This section searches for the strain along [110] under uniaxial stress at which WO3 (P-42_1m) has a band gap of 1.23 eV, within 0.01 eV. The runs use PBEsol in the unnamed code. Results are available for 0, +0.5, +1 and +1.5 %, and nowhere in between.

The first run, at 0 %, gives 1.17 eV. With the first run at an extreme setting and a result below the target, there is no room to go further out. The search continues with +0.5 % and obtains 1.23 eV. With the target of 1.23 eV met within the tolerance, the search ends.